Target surface energy for VNi2 (Immm): search over thickness of a film with (100) faces

For VNi2 (Immm), the thickness of a film with (100) faces giving a surface energy of 2.575 J/m² within 0.009 J/m² is located by calculations with MACE-MPA-0 in MACE 0.3.16. Runs can be performed at 3.7, 5, 6.2 and 7.5 Å, and at no other setting.

The search starts at 3.7 Å, with a result of 2.474 J/m². The first run used the extreme setting at one end of the available range, and its value was already too low. Only settings on one side of it could therefore raise the value, and the next run used 6.2 Å, which gave 2.571 J/m². With 2.571 J/m² at 6.2 Å, the target of 2.575 J/m² is met. In total, two runs were made.